**Search among crystals of four elements for a target longitudinal speed of sound**

The aim is to find, among 12 crystals of four elements, a crystal whose longitudinal speed of sound is 5.2 km/s within 0.1 km/s. Each candidate is calculated in turn with MACE-MPA-0 in MACE 0.3.16.

Earlier calculations provide the volume per atom for every candidate. The following table collects these values.

| candidate | volume per atom (Å³) |
|---|---|
| CaMg3CdO5 (Imm2) | 11.46 |
| Sr2TiSnO6 (P4/mmm) | 13.01 |
| LiTa2AgO6 (R32) | 11.80 |
| HfNbNO3 (P2_1) | 11.60 |
| Pd3RuSi3Ge (R3) | 14.03 |
| SiGeS2O2 (C2) | 19.29 |
| Li3Ni2SbO6 (C2/c) | 9.98 |
| TaNb5Co4Cu2 (I4/mmm) | 14.53 |
| Al3BSb2As2 (Amm2) | 23.50 |
| Al6NiPt2Ru3 (Cmmm) | 13.63 |
| Mg3Zn4CdS8 (Pm) | 22.02 |
| ZrHf4Ti3O4 (Cm) | 14.35 |

Earlier results are available for crystals of four elements. They show that the longitudinal speed of sound mostly falls as the volume per atom rises, so a larger volume per atom points to a lower longitudinal speed of sound. This guides the selection. The first candidate is Al3BSb2As2, with a longitudinal speed of sound of 4.8 km/s. Since the value is too low, Mg3Zn4CdS8 is taken next for its smaller volume per atom of 22.02 Å³. The result is 5.2 km/s. This crystal is the one that was sought. Its value matches the target of 5.2 km/s within the tolerance.